# What pressure brings Ca3P2 (Pm-3m) to the wanted volume per atom

We look for the pressure that brings the volume per atom of Ca3P2 (Pm-3m) to 29.6 Å³, allowing a deviation of 0.3 Å³. Each run uses PBEsol in the unnamed plane-wave code. Keep in mind that the crystal can be computed at -2, -1, 0, 0.3, 0.7, 1.5, 3, 5 and 7.5 GPa only.

At -2 GPa, the first calculation gives 30.4 Å³. The value so far is too high. Since pressure lowers the volume per atom, the next setting to try is 0.3 GPa, which gives 28.6 Å³.

A linear estimate based on the last two runs gives about -0.98 GPa. Running at the nearest setting, -1 GPa, yields 29.5 Å³. That result is close enough to 29.6 Å³, and the search stops after three runs.